# Matching a target formation energy within a set of crystals of space group P4/mmm

The task is to find, among 11 crystals of space group P4/mmm, a crystal whose formation energy is -0.39 eV/atom within 0.09 eV/atom. We use PBEsol in Quantum ESPRESSO and calculate one candidate after the other.

Earlier calculations give the mean nearest-neighbour distance of each candidate, listed in the table below.

```json
[
  {"candidate": "Sr3Fe2CuO6", "mean nearest-neighbour distance (Å)": 2.0926},
  {"candidate": "TiNbC2", "mean nearest-neighbour distance (Å)": 2.1872},
  {"candidate": "ZrHfCN", "mean nearest-neighbour distance (Å)": 2.2911},
  {"candidate": "Sr2TiVO6", "mean nearest-neighbour distance (Å)": 2.0765},
  {"candidate": "Zr3HfC4", "mean nearest-neighbour distance (Å)": 2.3174},
  {"candidate": "Sc5InN6", "mean nearest-neighbour distance (Å)": 2.2207},
  {"candidate": "Ba2TiSnO6", "mean nearest-neighbour distance (Å)": 2.1627},
  {"candidate": "Ti2RuMo", "mean nearest-neighbour distance (Å)": 2.6612},
  {"candidate": "ZnPt", "mean nearest-neighbour distance (Å)": 2.6486},
  {"candidate": "NbMo3", "mean nearest-neighbour distance (Å)": 2.7353},
  {"candidate": "Mg3CdTe3Se", "mean nearest-neighbour distance (Å)": 2.9159}
]
```

For crystals of space group P4/mmm, a larger mean nearest-neighbour distance mostly goes with a higher formation energy, according to earlier results. This helps us decide which candidate to try.

The first candidate is Zr3HfC4, and its formation energy comes out as -0.96 eV/atom. We need a higher result, which points to a larger mean nearest-neighbour distance. ZnPt, with 2.6486 Å, gives -0.57 eV/atom. A linear estimate gives a mean nearest-neighbour distance of about 2.8015 Å for the target. The nearest remaining candidate is NbMo3 (2.7353 Å), which gives -0.09 eV/atom. Drawing a straight line through the last two points, we expect the target at a mean nearest-neighbour distance of about 2.6811 Å. We pick Ti2RuMo, whose mean nearest-neighbour distance of 2.6612 Å is nearest, and get -0.42 eV/atom. That meets the target of -0.39 eV/atom within the tolerance, so this is the crystal we wanted.